### Matching a chosen ionisation energy within a set of films with (10-10) faces that contain oxygen

Which of these 11 films with (10-10) faces that contain oxygen reaches an ionisation energy of 4.24 eV, to within 0.08 eV? To find out, we run PBEsol calculations in VASP, one crystal after another.

For reference, the candidates and their mean nearest-neighbour distances from earlier calculations are:

\begin{tabular}{lrrr}
\hline
candidate & crystal structure & film & mean nearest-neighbour distance (Å) \\
\hline
Zn3Te2O(10-10) & – & 11 Å, O at the surface & 2.3043 \\
MgO(10-10) & wurtzite & 17.2 Å & 1.9478 \\
ScGa2InO6(10-10) & P-3m1 & 11.5 Å & 1.9616 \\
Sc2GaInO6(10-10) & P-3m1 & 5.8 Å & 1.9920 \\
ScAl2InO6(10-10) & P-3m1 & 5.6 Å & 1.8867 \\
BaZnO2(10-10) & P3\_121 & 17.0 Å & 2.0830 \\
BeO(10-10) & wurtzite & 11.7 Å & 1.5981 \\
ZnO(10-10) & wurtzite & 5.6 Å & 1.8769 \\
YAuO2(10-10) & P6\_3/mmc & 15.3 Å & 2.0563 \\
Mg2Zn3SnO6(10-10) & – & 10 Å, Sn at the surface & 2.0166 \\
GaSiO3(10-10) & P-31m & 8.1 Å & 1.7388 \\
\hline
\end{tabular}

Previous results for films with (10-10) faces that contain oxygen show ionisation energy mostly decreasing as mean nearest-neighbour distance increases, so the candidates are chosen with that in mind.

Our first calculation is for GaSiO3(10-10), with a result of 7.43 eV. Too high, so we pick a candidate with a larger mean nearest-neighbour distance. BaZnO2(10-10) has 2.0830 Å and gives 4.21 eV. This is the crystal we were looking for, and the search ends here.